### Targeting a given density of states near the Fermi level within crystals that contain tantalum

Calculations with revPBE in Quantum ESPRESSO were performed for one candidate at a time, to identify which of 8 crystals that contain tantalum has a density of states near the Fermi level of 0.311 states/eV per atom within 0.020 states/eV per atom. All crystal structures were relaxed beforehand with LDA.

The mean atomic mass of each candidate, known beforehand, is listed below.

| candidate | structure | mean atomic mass (u) |
|---|---|---|
| TaNbAgMo3 | Cmm2 | 111.60 |
| TiTaNbMo3 | Cmm2 | 101.60 |
| TaNbNiMo3 | Cmm2 | 103.40 |
| Ba2TaBiO6 | P4/mmm | 76.06 |
| TaNbWMo3 | Cmm2 | 124.26 |
| TaNbAlMo3 | Cmm2 | 98.11 |
| Ta2Nb2SiC3 | R3m | 76.48 |
| Zr2Ta2SiC3 | R3m | 76.06 |

Among crystals that contain tantalum, a higher mean atomic mass has mostly gone with a higher density of states near the Fermi level in earlier results, and the selection was made accordingly.

Starting with TaNbNiMo3, the density of states near the Fermi level comes out as 0.745 states/eV per atom.

Too high. Moving to a lower mean atomic mass, the next candidate is Zr2Ta2SiC3 (76.06 u), which yields 0.317 states/eV per atom.

This crystal meets the criterion, and the search stops here.